Searching crystals of four elements for a target band gap

We look among 13 crystals of four elements for a band gap of 0.748 eV within 0.100 eV, calculating one candidate after another with PBE in GPAW 26.7.0. The geometries come from an earlier relaxation with r2SCAN. Known mean atomic mass of each candidate:

| candidate | structure | mean atomic mass (u) |
|---|---|---|
| SnPbTeS | Pmm2 | 121.39 |
| Sr2NbAlO6 | P4/mmm | 39.11 |
| GeSnSb4Te8 | P2/m | 121.37 |
| Y2AlInO6 | R3 | 41.56 |
| Ti3NbSi4Ge4 | C2 | 53.28 |
| ZnCdTeSe | R3m | 96.09 |
| ScAl2InO6 | R3 | 30.97 |
| Cd5PbSe4S2 | Cm | 95.77 |
| MgZnGe2O4 | Cm | 37.37 |
| K2CuSbCl6 | Fm-3m | 47.62 |
| YScAl2As4 | I4/mmm | 60.94 |
| Ti2NbW3N6 | P3m1 | 68.68 |
| CdHg3Te2S2 | Cmm2 | 129.19 |

For crystals of four elements, earlier results link a higher mean atomic mass mostly to a smaller band gap. The next candidate is picked accordingly.

ScAl2InO6 comes first and yields 3.511 eV. Above the target, so a higher mean atomic mass is needed: ZnCdTeSe, at 96.09 u, gives 0.698 eV. This crystal is therefore the answer, found after two runs.